Ca3Au8 (Im-3m): finding the pressure that gives the wanted change in volume per atom

Our target is a change in volume per atom of -3.985 % for Ca3Au8 (Im-3m), within 0.300 %. We vary the pressure and calculate each setting with r2SCAN in VASP 6.6.1. We restrict the search to 1.5, 3, 4.5 and 6 GPa, since the setup allows runs at these settings only.

The first result is -7.346 %, at 6 GPa. Because the first run starts at the end of the available range and falls short of the target, the search continues only on the remaining side. Setting 3 GPa follows and yields -4.133 %. This falls within the tolerance, which completes the search in two runs.